## A wanted volume per atom for AlInAs2 (R3m) by adjusting the pressure

Calculations with rSCAN in VASP are used to find the pressure at which the volume per atom of AlInAs2 (R3m) equals 23.22 Å³ within 0.10 Å³. Only the settings 0, 2, 4 and 8 GPa are available for calculation, and no values in between can be run.

The first run, at 2 GPa, gives 24.82 Å³.

It is known that pressure lowers the volume per atom. Because the current value is too high, the next run used 8 GPa and obtained 23.15 Å³.

Since the result is within the tolerance, the search ends.